We want to know at what biaxial strain in the (110) plane the density of Ca4P2O (I4/mmm) comes to 2.676 g/cm³, give or take 0.004 g/cm³. To find out, we run LDA in VASP. Calculations are limited to this set: 0, +0.75, +1.5 and +2.25 %.

Starting at 0 %, we obtain 2.763 g/cm³. We know that stretching a crystal usually lowers its density. With the current value too high, that points towards +0.75 %, and the run there gives 2.734 g/cm³. Drawing a straight line through the last two results, the target lies near +2.25 %. The nearest available setting, +2.25 %, gives 2.678 g/cm³. That falls within the tolerance, so the search is finished.